The task is to find the biaxial strain in the (001) plane at which the minimum direct gap of CaLiN (Pnma) reaches 2.533 eV, within 0.006 eV. We answer this with HSE06@PBE calculations in GPAW 26.7.0. The geometries used here come from an earlier relaxation with PBEsol. Runs are limited to -2, -1, 0, +1 and +2 %, and no other setting can be chosen.

A first run at 0 % yields 2.548 eV. The value is too high. With only one run we cannot tell the direction, so we try −2 % next and get 2.587 eV.

A linear estimate based on the last two runs points to about +0.8 %. At +1 %, the closest setting available, we obtain 2.519 eV. At this point the search has run out of settings to try. The results for 0 % and +1 %, which sit next to each other, lie on either side of 2.533 eV, but both fall outside the tolerance. We report +1 % as the closest, with 2.519 eV, and note that linear interpolation would place the target near +0.5 %.